To find, among 10 cadmium-doped crystals, the one with a change in volume per atom of 1.56 %, within 0.10 %, I calculated the candidates one by one using PBEsol in the unnamed plane-wave code. For each candidate, the distance to the site's neighbours is known from earlier calculations. Here they are:

```
candidate,crystal structure,defect,mean distance to neighbours (Å)
InAs,wurtzite,"Cd-doped, cell of 36 atoms",2.617
Ge,P6_3/mmc,"Cd-doped, cell of 72 atoms",2.536
AuSn,NiAs type,"Cd-doped, cell of 32 atoms",2.906
Mg2InCuS4,I-42m,"Cd-doped, cell of 32 atoms",2.522
Ga2In2Sb3As,Cm,"Cd-doped, cell of 32 atoms",2.747
AlIn3N4,P-43m,"Cd-doped, cell of 32 atoms",2.225
ScAl2GaN4,Pm,"Cd-doped, cell of 32 atoms",2.170
WN,WC type,"Cd-doped, cell of 36 atoms",2.327
MnAlFe2,Immm,"Cd-doped, +0.75% biaxial strain in the (100) plane, cell of 32 atoms",2.517
Zn2Al7,P-31m,"Cd-doped, cell of 27 atoms",2.874
```

Earlier results for cadmium-doped crystals show that those with a larger distance to the site's neighbours mostly have a smaller change in volume per atom, and I used this to guide the choice. My first choice was Cd-doped Ge, and its change in volume per atom turned out to be 0.09 %. Since the result was below the target, I moved to Cd-doped AlIn3N4, with a smaller distance to the site's neighbours of 2.225 Å, and got 2.66 %. A linear estimate from the last two results gives a distance to the site's neighbours of roughly 2.358 Å, so I took Cd-doped WN, the nearest of those left at 2.327 Å, and got 1.57 %. That matches 1.56 %, so this crystal is the one the search was after.